Finding the biaxial strain in the (0001) plane at which Na2HCl (R-3m) reaches a given band gap

The task is to determine at which biaxial strain in the (0001) plane the band gap of Na2HCl (R-3m) comes to 4.444 eV within 0.007 eV. Each run is a revTPSS calculation in VASP. Runs are available only at 0, +1, +2 and +3 %, and no intermediate settings may be used.

Starting at 0 %, we find 4.536 eV. The value from the first run, made at an extreme setting, is too high. Because no setting lies further out on that side, the search must turn toward the others, and the next run, with +2 %, gives 4.442 eV.

The result lies within the tolerance, and the search for 4.444 eV is complete after two runs. To hit 4.444 eV exactly, interpolation between the runs suggests a setting of about +1.96 %.